Using MACE-MPA-0 in MACE 0.3.16, we searched for the biaxial strain in the (0001) plane at which NiPdGe (P3m1) has an in-plane stress of 1.852 GPa, within 0.200 GPa. Only -1.6, -0.8, +0.8 and +1.6 % are available as settings for the runs.

At +0.8 %, the result is 1.088 GPa.

It is known that more stretching needs more tensile stress. The result so far was too low, so the next setting was +1.6 %. This gave 1.812 GPa. This lies within the tolerance, which ends the search after two runs.